### Locating the biaxial strain in the (10-10) plane at which TaSiC2 (P3m1) attains a target in-plane stress

The aim is to find the biaxial strain in the (10-10) plane at which the in-plane stress of TaSiC2 (P3m1) reaches 3.2 GPa, within 0.3 GPa. This is determined by a series of SevenNet-l3i5 calculations in SevenNet. Within this study, a crystal can be evaluated at -1, -0.5, +0.5 and +1 % only.

Starting at -0.5 %, one obtains -1.6 GPa.
So far the value is too low. It is known that more stretching needs more tensile stress. The search therefore moves to +0.5 %, and the result is 1.6 GPa.
According to a linear estimate based on the last two runs, the target should be met at about +1.00 %. At +1 %, the nearest setting that can be used, the result is 3.2 GPa.
The result lies within the tolerance, so the search is concluded.